The minimum optical phonon frequency of TaGa (Cmmm) is to be brought to 47 cm⁻¹, within 3 cm⁻¹, by adjusting the strain along [010] under uniaxial stress. Each setting is calculated with PBE using VASP. Calculations are available only at the following settings: -3, -1.5, 0 and +1.5 %.

The search begins at −1.5 %, which gives 56 cm⁻¹. That exceeds the target, but one point alone does not indicate which way to go. A second run at +1.5 % gives 21 cm⁻¹. The target lies between the results at −1.5 % and +1.5 %, so the next run is at 0 %, between the two. It gives 40 cm⁻¹. Between the adjacent settings −1.5 % and 0 % the result passes through the target of 47 cm⁻¹, but neither value is within the tolerance, so no setting is found. Of the two, 0 % comes closest, at 40 cm⁻¹. By linear interpolation the target corresponds to approximately −0.7 %.